Identifying a crystal of specified maximum zone-centre phonon frequency without LO shift among crystals of space group Pm-3m

This search examines 12 crystals of space group Pm-3m for a maximum zone-centre phonon frequency without LO shift of 82.47 cm⁻¹, with a tolerance of 10.00 cm⁻¹. Each candidate is calculated individually with PBEsol, using GPAW 26.7.0. Earlier calculations provide the bulk modulus for every candidate, as given in the following table.

| candidate | bulk modulus (GPa) |
|---|---|
| SnPb3Te4 | 46.13 |
| Ca3SeC | 50.21 |
| YB6 | 177.88 |
| TaNb3C4 | 328.46 |
| Hf3TaC4 | 278.31 |
| Sc3AlC | 106.83 |
| Fe3GeC | 273.05 |
| Sc3HfN4 | 238.85 |
| AlCo3C | 257.44 |
| Lu3TlC | 95.03 |
| Ti3TaC4 | 291.62 |
| InFe3C | 224.53 |

Among crystals of space group Pm-3m, a higher bulk modulus has in earlier results mostly gone with a higher maximum zone-centre phonon frequency without LO shift, and the selection is guided accordingly.

For Sc3AlC, the first candidate, the maximum zone-centre phonon frequency without LO shift comes out as 464.00 cm⁻¹. This is too high, so a crystal with a lower bulk modulus is taken next. The choice is SnPb3Te4, with a bulk modulus of 46.13 GPa, and it gives 86.01 cm⁻¹. This result matches the target within the tolerance, so the crystal is the one being looked for. The search required two runs.